Our question: among 12 crystals of two elements, which one has a minimum direct gap of 6.43 eV, to within 0.20 eV? Each candidate is calculated separately with HSE06+D3(BJ) in VASP 6.6.1. Before these calculations, the crystal structures had been relaxed with a different method, PBEsol.

Before starting, it helps to list what we already know: the mean atomic mass of every candidate.

| candidate | structure | mean atomic mass (u) |
|---|---|---|
| Mg3As2 | Pn-3m | 44.55 |
| SiO2 | P3_221 | 20.03 |
| AlAs | zinc blende | 50.95 |
| ZnS | zinc blende | 48.72 |
| SiO2 | P3_121 | 20.03 |
| GaN | zinc blende | 41.87 |
| BeTe | wurtzite | 68.31 |
| In2O3 | R-3c | 55.53 |
| ZnSe | wurtzite | 72.18 |
| Mg2Ge | antifluorite | 40.41 |
| NaCl | rock salt | 29.22 |
| SiC | R3m | 20.05 |

A useful pattern from earlier results: among crystals of two elements, a higher mean atomic mass mostly comes with a smaller minimum direct gap. We will use this as a guide.

1. We start with SiO2 (P3_221). The calculation gives 7.99 eV.
2. Too high. The next candidate should have a higher mean atomic mass, so we take NaCl, at 29.22 u, and get 6.56 eV.

This crystal matches the target closely enough, and the search is complete.